We searched 9 sulfur vacancies for one with a defect formation energy of 3.537 eV (within 0.060 eV). Candidates were calculated one after another with PBE+D3(BJ) in VASP.

From earlier calculations we had the following values of maximum shift of a host atom for the candidates.

```
candidate	crystal structure	defect	max. shift of a host atom (Å)
WMo3Se2S6	P3m1	S vacancy (site 5 of 6), cell of 35 atoms	0.074
W2TeS3	P3m1	S vacancy (site 3 of 3), cell of 23 atoms	0.038
Mo2TeS3	P3m1	S vacancy (site 2 of 3), cell of 23 atoms	0.064
InS	R3m	S vacancy (site 1 of 2), cell of 27 atoms	0.311
WMoSe3S	P3m1	S vacancy, cell of 23 atoms	0.054
NbS2	P6_3/mmc	S vacancy, cell of 23 atoms	0.369
W4Te3S5	Pm	S vacancy (site 1 of 5), cell of 23 atoms	0.045
WMoSe2S2	P3m1	S vacancy (site 4 of 4), cell of 35 atoms	0.043
MoS2	R3m	S vacancy (site 1 of 2), +1.5% biaxial strain in the (0001) plane, cell of 35 atoms	0.077
```

We used a trend from earlier results for sulfur vacancies: those with a larger maximum shift of a host atom mostly have a lower defect formation energy.

1. The search began with the S vacancy in WMoSe2S2. Its defect formation energy was 3.598 eV.
2. The value was above the target. We moved to a larger maximum shift of a host atom and took the S vacancy in WMoSe3S (0.054 Å), which gave 3.779 eV.
3. For the S vacancy in WMoSe3S, the value moved away from the target, which showed that the maximum shift of a host atom was not the only factor. We carried on with the search. Since the result was too high, we chose the S vacancy in MoS2, with a larger maximum shift of a host atom (0.077 Å). Its result was 1.841 eV.
4. Following a straight line through the last two points, we aimed for a maximum shift of a host atom of about 0.057 Å. The nearest remaining crystal, the S vacancy in Mo2TeS3 at 0.064 Å, gave 3.541 eV.

That matched the target of 3.537 eV, and no further crystals were checked.